At what pressure does Sn (diamond) get a lattice parameter a of 6.51 Å, within 0.02 Å? Calculations with PBEsol in Quantum ESPRESSO answer that. Settings other than 0, 2, 4 and 6 GPa could not be run, so only those values are covered.

I began at 0 GPa and got 6.54 Å. The value so far is too high. Since pressure usually shortens the lattice parameters, the next setting to try is 2 GPa, which gave 6.45 Å. Neither 0 GPa nor 2 GPa gets within tolerance, although 6.51 Å lies between their results and no setting sits between them. Best of the two is 0 GPa with 6.54 Å. Linear interpolation suggests the target corresponds to about 0.7 GPa.